### Screening crystals that contain aluminium for a given band gap

Which of 13 crystals that contain aluminium has a band gap of 5.7 eV, within 0.2 eV? The band gap is calculated with HSE06@PBE in GPAW, one candidate at a time. All calculations start from structures relaxed earlier with r2SCAN.

Candidates, with their mean atomic mass as already known:

```
candidate       structure  mean atomic mass (u)
AlIn3N4                Pc                  53.4
Al3AsP2              P3m1                  36.3
Al3GaInSb5             Cm                  87.4
BaMg3Nb2Al2O12       I4mm                  32.1
AlB2PN2              P3m1                  17.9
AlGa2SbAs2          I-4m2                  73.0
AlBN2              Pmc2_1                  16.5
Al2Ga2SnO8           C2/m                  33.9
Al3Ga3As2P4          Pmm2                  47.0
Al3AsPN              Imm2                  33.5
Al3Ga3Sb2As4           Cm                  69.4
CaAlInTe2S2            C2                  71.6
AlGa3Sb2As2          Pmm2                  78.7
```

Earlier results for crystals that contain aluminium show that those with a higher mean atomic mass mostly have a smaller band gap. This guides the choice of candidates. The calculation for BaMg3Nb2Al2O12 comes first and yields 3.0 eV. The value is too low. The candidate AlBN2 has a lower mean atomic mass, 16.5 u, and its result is 5.6 eV. With 5.6 eV, AlBN2 meets the target. The search ends after two runs.